Finding a target density of states near the Fermi level within crystals of space group P6/mmm that contain zinc

Here 11 crystals of space group P6/mmm that contain zinc are searched for a density of states near the Fermi level of 0.395 states/eV per atom, within 0.020 states/eV per atom. PBEsol runs in GPAW take them one after another.

Earlier calculations give the volume per atom of each candidate:

```
candidate  volume per atom (Å³)
CaZn5                     16.73
Li2Zn                     14.87
LaZn5                     17.35
LaZn3Si2                  17.66
ZnCo                      13.87
Zn                        14.51
LiZn2                     14.36
CaZn2                     20.80
Zn2Cd                     16.82
LaZn2                     21.44
CeZn2                     19.00
```

Earlier results for crystals of space group P6/mmm that contain zinc show that a larger volume per atom mostly goes with a higher density of states near the Fermi level. This guides the choice.

Starting with LaZn3Si2 gives 0.446 states/eV per atom. The last result is above the target, so the search moves to a smaller volume per atom. LaZn5, with 17.35 Å³, gives 0.386 states/eV per atom. With this result, the crystal sought is identified.